The density of TaNb3P4 (C2) should come to 7.54 g/cm³, within 0.02 g/cm³. I searched for the biaxial strain in the (010) plane that does this, using PET-OMAD-S in UPET. The calculations can only be done at -3, -1.5, 0, +1.5 and +3 %, so those are the values to pick from.

At 0 %, the result was 7.79 g/cm³.

So far the value is too high. Since stretching a crystal usually lowers its density, the next setting should be +3 %. It gives 7.55 g/cm³.

This lies within the tolerance of the target. The search took two runs.